## Searching among crystals of space group R-3m for a target bulk modulus

For a set of 11 crystals of space group R-3m, the task is to find one with a bulk modulus of 156.72 GPa, within 10.00 GPa. Candidates are calculated one by one with MACE-MPA-0 in MACE 0.3.16.

The mean nearest-neighbour distance of each candidate is known from earlier calculations and is listed in the table below.

```
candidate   mean nearest-neighbour distance (Å)
CdPb6Se7                                   3.06
Co2NiRh                                    2.53
HfSn3Se8                                   2.73
Mn2CdFe4Sn                                 2.58
TaW2B6                                     1.96
CaLi4ZnSn2                                 2.80
Sc5In2N7                                   2.27
Hf2Nb2MoC5                                 2.26
TiMoN2                                     2.13
ScAl2CNO                                   1.97
BaAu4As2                                   2.79
```

Earlier results for crystals of space group R-3m show that those with a larger mean nearest-neighbour distance mostly have a lower bulk modulus. This was used to guide the choice of the next candidate. Starting with Hf2Nb2MoC5, the calculated bulk modulus is 300.95 GPa. This is too high, so a crystal with a larger mean nearest-neighbour distance is next: CaLi4ZnSn2, whose mean nearest-neighbour distance is 2.80 Å. It gives 27.16 GPa. A straight line through the last two results suggests a mean nearest-neighbour distance near 2.54 Å. Of those remaining, Co2NiRh (2.53 Å) is closest, and it gives 204.05 GPa. A linear estimate from the last two results points to a mean nearest-neighbour distance of about 2.60 Å. The closest remaining candidate is Mn2CdFe4Sn, with 2.58 Å, which gives 117.67 GPa. From the results so far and the rule that guided the search, the wanted crystal should have a mean nearest-neighbour distance between 2.53 Å and 2.58 Å. None of the untried candidates lies in this range. The closest result was that of Mn2CdFe4Sn, with 117.67 GPa.